Which of 11 films with (110) faces has a surface energy of 2.64 J/m², within 0.07 J/m²? I calculated the surface energy for one candidate at a time, using r2SCAN in VASP 6.6.1. Below is the mean nearest-neighbour distance of each candidate, taken from earlier calculations.

```
candidate	crystal structure	film	mean nearest-neighbour distance (Å)
GaAs(110)	zinc blende	16.0 Å	2.44
YScInN3(110)	I4mm	9.4 Å	2.25
Nb2Cr2CN(110)	P4mm	4.3 Å	2.06
K2Zn6O7(110)	P4_2/mnm	7.7 Å	1.99
SrSe(110)	rock salt	8.8 Å	3.02
BeNi(110)	CsCl type	7.3 Å	2.22
TiRu(110)	CsCl type	4.3 Å	2.52
Al2AsP(110)	Pmn2_1	6.8 Å	2.33
LiRh2As(110)	Heusler	8.3 Å	2.50
CaB6(110)	Pm-3m	14.6 Å	1.86
AlN(110)	zinc blende	4.6 Å	1.82
```

Earlier results for films with (110) faces show that those with a larger mean nearest-neighbour distance mostly have a lower surface energy. I used this to choose the candidates.

1. YScInN3(110) comes first. The calculation gives 1.01 J/m².
2. Below the target. AlN(110) has a smaller mean nearest-neighbour distance, 1.82 Å, and gives 2.64 J/m².

This is the crystal I was looking for, so the search ends here.